Runs with PBEsol in Quantum ESPRESSO are used to pin down the shear strain between [0001] and [11-20] at which the mean nearest-neighbour distance of MoN (NiAs type) equals 2.1420 Å, to within 0.0020 Å. Only 0, +1.5, +3 and +4.5 % are on offer as run settings.

First run at 0 %: 2.1567 Å.

As the opening run used the end-most setting and the result was too high, the search can only go one way from here. +1.5 % gave 2.1430 Å. Inside the tolerance, so no further runs are needed. Two runs in all.